Among 12 crystals that contain tin, the workflow seeks one with a density within 0.3 g/cm³ of 9.9 g/cm³, calculating the density with PBEsol in the unnamed plane-wave code for one candidate at a time.

The mean atomic mass of each candidate is already known:

```
candidate     structure  mean atomic mass (u)
Cu5Au5Sn2          P2_1                128.33
Ag5AuSn2             Pm                121.72
Si8Ge2SnC            P1                 41.72
Cd2SiSnO6         Fm-3m                 46.76
Cs3TlSn2Cl12      P-4m2                 70.33
NiCuSn             I4mm                 80.32
CuAuSn2           P-6m2                124.48
AlFe2Sn         Heusler                 64.35
AuSnSb            P2_13                145.81
Sn3P4            P6_3/m                 68.58
GeSn2Te3          P-3m1                115.47
SnSb2Te2S2         R-3m                 97.36
```

The choice is guided by earlier results for crystals that contain tin: a higher mean atomic mass there mostly comes with a higher density.

AlFe2Sn comes first and gives 8.2 g/cm³. To raise the result, Cs3TlSn2Cl12 is tried, with a higher mean atomic mass of 70.33 u. It gives 3.9 g/cm³. Cs3TlSn2Cl12 runs against the heuristic: its result lies further from the target. Other factors than mean atomic mass matter, so the search continues. To raise the result, Cu5Au5Sn2 is tried, with a higher mean atomic mass of 128.33 u. It gives 13.7 g/cm³. The last two results give a linear estimate of about 105.84 u for the mean atomic mass, so SnSb2Te2S2, at 97.36 u, is next. It gives 6.2 g/cm³. Linear estimate: mean atomic mass of about 112.64 u. Nearest remaining candidate: GeSn2Te3 (115.47 u), giving 6.6 g/cm³. Too low. A candidate with a higher mean atomic mass is next, CuAuSn2 (124.48 u), which gives 10.2 g/cm³. With this crystal the target 9.9 g/cm³ is met, and the search ends after six runs.